The aim is to find, among 13 crystals of space group Pmc2_1, one with a minimum optical phonon frequency of 24.33 cm⁻¹ to within 5.00 cm⁻¹. Each candidate was calculated in turn with PBEsol in the unnamed code. From earlier calculations, the candidates have the following volumes per atom:

```json
[
  {"candidate": "PtIrSi2", "volume per atom (Å³)": 14.479},
  {"candidate": "SrLi2CdSb2", "volume per atom (Å³)": 25.272},
  {"candidate": "ZrTiSi2", "volume per atom (Å³)": 16.003},
  {"candidate": "InAlN2", "volume per atom (Å³)": 12.746},
  {"candidate": "MgCdTe2", "volume per atom (Å³)": 33.774},
  {"candidate": "TiSiO4", "volume per atom (Å³)": 18.705},
  {"candidate": "CoCuSi2", "volume per atom (Å³)": 12.158},
  {"candidate": "PtIrSiGe", "volume per atom (Å³)": 15.106},
  {"candidate": "VCo2WSi2", "volume per atom (Å³)": 11.972},
  {"candidate": "NiIrSi2", "volume per atom (Å³)": 12.984},
  {"candidate": "MgZnO2", "volume per atom (Å³)": 11.828},
  {"candidate": "MgZnTe2", "volume per atom (Å³)": 30.606},
  {"candidate": "Ti2SiC", "volume per atom (Å³)": 11.605}
]
```

Going by earlier results for crystals of space group Pmc2_1, candidates with a larger volume per atom should mostly have a lower minimum optical phonon frequency, so the choice is made on that basis.

For SrLi2CdSb2, the first candidate, the minimum optical phonon frequency is 33.07 cm⁻¹.

The result is above the target, so we moved to MgZnTe2, whose volume per atom is larger at 30.606 Å³. It gives 35.93 cm⁻¹.

MgZnTe2 does not follow the rule of thumb: its result lies further from the target, so the volume per atom alone is not enough. We continued. Being too high, the result points towards a larger volume per atom. The choice falls on MgCdTe2 (33.774 Å³), which gives 27.11 cm⁻¹.

So this is the one, and the search is complete after three runs.